The aim is to find which of 10 films with (11-20) faces has a surface energy of 3.0 J/m², within 0.1 J/m². The surface energy is calculated for one candidate at a time, with PBE in Quantum ESPRESSO. Earlier calculations provide the mean nearest-neighbour distance of the candidates. The following table summarises them.

```
candidate,crystal structure,film,mean nearest-neighbour distance (Å)
Al2SbP(11-20),R3m,16.6 Å,2.4502
ScTiCN(11-20),R3m,4.7 Å,2.0604
ZrHfN2(11-20),P-6m2,7.9 Å,2.1704
TaNbCN(11-20),P3m1,7.5 Å,2.1382
ScAlO3(11-20),R3c,7.6 Å,1.8858
AgAu2Pd(11-20),P-6m2,8.7 Å,2.7880
Ga2BiP(11-20),R3m,8.4 Å,2.4829
Zr2NiPtSn2(11-20),R3m,4.4 Å,2.5522
TiTaAlC(11-20),R3m,4.6 Å,2.2435
In2SbP(11-20),P3m1,8.9 Å,2.6274
```

Earlier results for films with (11-20) faces point to a relation between mean nearest-neighbour distance and surface energy. A larger mean nearest-neighbour distance mostly comes with a lower surface energy. The search is guided by this relation.

TiTaAlC(11-20) is calculated first. The result is 2.5 J/m². Since the result is too low, TaNbCN(11-20) is chosen next for its smaller mean nearest-neighbour distance of 2.1382 Å. It yields 2.7 J/m². Line through the last two results: mean nearest-neighbour distance ≈ 1.9802 Å. Nearest candidate left is ScTiCN(11-20) at 2.0604 Å. It gives 3.0 J/m². This crystal is therefore the one that was sought.